Locating a crystal with a specified mean nearest-neighbour distance among crystals of three elements

This search aimed to find, among 12 crystals of three elements, one whose mean nearest-neighbour distance came within 0.03 Å of 2.63 Å. Each candidate was calculated in turn with PBEsol using VASP 6.6.1.

The search made use of the mean atomic mass, known for every candidate, as listed in the following table.

```
candidate	structure	mean atomic mass (u)
Co3Ir3W2	Amm2	140.1
In3Ag3Sn2	Pm	113.2
Zr4Al3C6	P6_3/mmc	39.8
CdHg2Se3	Cmc2_1	125.1
ZrWC	P3m1	95.7
Al5CoW2	P4/mmm	70.2
Sn2SbBr	P-6m2	109.8
SnSiO4	Ima2	35.1
MgMn3S4	P-4m2	39.7
TiCdAs2	R3m	77.5
InAuPd2	P-3m1	131.2
NiWSi2	P4/mmm	74.7
```

Earlier results for crystals of three elements showed that those with a higher mean atomic mass mostly had a larger mean nearest-neighbour distance, and this guided the choice of candidates.

The first candidate was SnSiO4, whose mean nearest-neighbour distance came out as 1.72 Å. Since the result was too low, the next candidate was chosen with a higher mean atomic mass. This was InAuPd2 (131.2 u), which gave 2.74 Å. A straight line through the last two results gave about 120.8 u for the mean atomic mass at the target. The candidate left closest to this was CdHg2Se3, at 125.1 u, and it gave 2.65 Å. This crystal therefore matched the target of 2.63 Å, and the search was complete after three runs.